Which of 11 crystals of space group Imm2 that contain sulfur has a formation energy of -0.496 eV/atom, within 0.030 eV/atom? The formation energy is calculated with PBEsol in VASP, one candidate at a time.

The mean atomic mass of each candidate is already known:

```
candidate     mean atomic mass (u)
Cd5SeS4                       76.9
Zn2CdSeS2                     64.4
TaSnTe2S2                    103.2
Nb2SiS                        61.5
Ga2Sb2Te4SeS                 100.4
GaSbTe2S                      95.7
CsTlP2S6                      59.2
SnPb2TeS2                    120.8
ZnCd4Se2S3                    76.9
Zn7SeS6                       52.1
In2Se2S                       83.9
```

The choice is guided by earlier results for crystals of space group Imm2 that contain sulfur: a higher mean atomic mass usually comes with a higher formation energy.

Zn2CdSeS2 is calculated first and gives -0.691 eV/atom. The result lies below the target, so In2Se2S is tried next, as its mean atomic mass is higher (83.9 u). It gives -0.492 eV/atom. That is close enough to the target, and this crystal is the one looked for.